# Finding the pressure at which KCaZrTaO6 (F-43m) reaches a target volume per atom

Calculations with r2SCAN in VASP 6.6.1 determine at which pressure the volume per atom of KCaZrTaO6 (F-43m) reaches 13.13 Å³ within 0.03 Å³. Calculations are available only at 0, 2, 4, 6 and 8 GPa.

At 0 GPa, the first run yields 13.38 Å³. As pressure lowers the volume per atom and the result so far is too high, the search moves to 4 GPa, giving 13.11 Å³. This is within tolerance of the target, and the search ends. Interpolation between the runs places exactly 13.13 Å³ at about 3.70 GPa.